For BaNaVF6 (P312), the aim is a strain normal to the plane of -1.31 %, within 0.10 %, and the biaxial strain in the (0001) plane needed for it is sought through calculations with PBEsol in VASP 6.6.1. Runs could be performed at -1, -0.5, +0.5 and +1 % and at no other settings.

A first calculation at +0.5 % gives -0.65 %.

Here the value was too high, and a crystal that is stretched in a plane usually gets thinner across it. The next setting chosen on that basis was +1 %, giving -1.28 %. Since this is within the tolerance of the target value, the search was complete after two runs.